# Reaching a target lattice parameter a in Al4As3P (Amm2) by varying the share of As replaced by C

Goal: a lattice parameter a of 3.9989 Å for Al4As3P (Amm2), within 0.0080 Å, by choosing the share of As replaced by C. Method: PET-OMat-S, run in UPET 0.3.1. Only the settings 0, 5.56, 8.33 and 16.67 % are open to us.

The search starts at 8.33 %, which gives 3.9605 Å. Too low so far. We cannot yet tell which way to move. The second run, at 5.56 %, yields 3.9762 Å. A straight line through the last two runs reaches the target at about 1.6 %. The nearest available setting is 0 %. It gives 4.0145 Å. The target of 3.9989 Å is bracketed by 0 % and 5.56 %. There is no setting between these two. Neither result is within the tolerance. We report 0 % as closest, with 4.0145 Å. A straight line between the two results hits the target at roughly 2.3 %.